We searched 11 crystals that contain molybdenum for one with a mean nearest-neighbour distance of 2.426 Å, within 0.030 Å, calculating the mean nearest-neighbour distance of each candidate in turn with PET-MAD-S 1.6 in UPET.

The following table lists the mean atomic mass, already known for each candidate.

```
candidate,structure,mean atomic mass (u)
TaMo5,P2/m,110.12
ReMoO6,Cmmm,47.27
HfMoSe5,I4mm,95.61
IrMo3,Pm-3n,120.02
MoGeC2,R3m,48.15
WMoO6,P4mm,46.97
MoPb2O5,C2/m,73.79
Ru2Mo,I4/mmm,99.36
CsLiMoS4,F-43m,52.01
WMoSiB,P3m1,79.67
HfTaMoC3,C2/m,81.90
```

The choice of the next candidate followed earlier results for crystals that contain molybdenum, in which a higher mean atomic mass was mostly accompanied by a larger mean nearest-neighbour distance.

First, Ru2Mo was calculated, giving a mean nearest-neighbour distance of 2.678 Å. With the result too high, we chose WMoSiB, whose mean atomic mass of 79.67 u was lower. Its calculation gave 2.327 Å. From the last two results, a linear estimate pointed to a mean atomic mass of about 85.22 u. Among the remaining candidates, HfTaMoC3 was closest, with 81.90 u, and its result was 2.221 Å. With HfTaMoC3, the result moved away from the target although the rule of thumb suggested otherwise, so the mean atomic mass was not the only factor at work. The search continued. Since the value was too low, the next candidate had a higher mean atomic mass. This was HfMoSe5, with a mean atomic mass of 95.61 u, and it gave 2.419 Å. With this result close enough to 2.426 Å, the search among the crystals was complete.